## Which strain along [001] under uniaxial stress gives FeNi (P4/mmm) the wanted volume per atom

The volume per atom of FeNi (P4/mmm) is to be brought to 11.34 Å³ (tolerance 0.01 Å³) by varying the strain along [001] under uniaxial stress. Each run uses PBE in VASP. Runs can be set up at -0.75, 0, +0.75 and +1.5 %. Intermediate settings are not possible.

First run at 0 %: 11.30 Å³.

Current value: too low. Since stretching a crystal usually gives it more volume, the next setting is +0.75 %. Result: 11.34 Å³. The target was 11.34 Å³, and this result is within tolerance. Done.